The aim is to identify, among 9 crystals of space group P3m1, a crystal whose minimum direct gap is 2.354 eV within 0.060 eV. Candidates are calculated sequentially with HSE06, using VASP 6.6.1. The crystal structures had been relaxed beforehand with r2SCAN.

The mean atomic mass of each candidate is already known and is listed below.

| candidate | mean atomic mass (u) |
|---|---|
| Mg2ZnCdSe4 | 67.8 |
| CaZn5O6 | 38.6 |
| Si5Ge7 | 54.1 |
| AlBPN | 20.7 |
| Sc5In3N8 | 42.6 |
| Mg3Hg3Te5Se | 116.0 |
| Al2GaInN4 | 36.8 |
| AlGaIn4As6 | 83.8 |
| Mg3Zn3Te5S | 78.3 |

Earlier results show that for crystals of space group P3m1 the minimum direct gap is mostly smaller when the mean atomic mass is higher. The choice of candidates follows this trend. Starting with Sc5In3N8, the calculated minimum direct gap is 1.849 eV. This is below the target, so a crystal with a lower mean atomic mass is taken next: Al2GaInN4, with a mean atomic mass of 36.8 u. It gives 2.310 eV. The value is within the tolerance of the target, so this is the crystal that was looked for, and two runs were needed.